### AgGaS2 (I-42d): adjusting thickness of a film with (110) faces to obtain a required mean nearest-neighbour distance

At which thickness of a film with (110) faces does the mean nearest-neighbour distance of AgGaS2 (I-42d) reach 2.3132 Å, within 0.0020 Å? This is determined here through r2SCAN+D4 calculations in the unnamed plane-wave code. The admissible settings are limited to 6, 10, 14 and 18 Å.

At 10 Å, the initial calculation yields 2.3027 Å. Since the value is too low and the direction is not yet known, 6 Å is tried next. The result is 2.2802 Å. The last step went the wrong way, so 14 Å, on the other side, is tried next. It gives 2.3131 Å. The target is thereby reached within the tolerance, which ends the search after a total of three runs.

All runs are summarised in the following table in chronological order.

```
thickness (Å)  mean nearest-neighbour distance (Å)
10                                          2.3027
6                                           2.2802
14                                          2.3131
```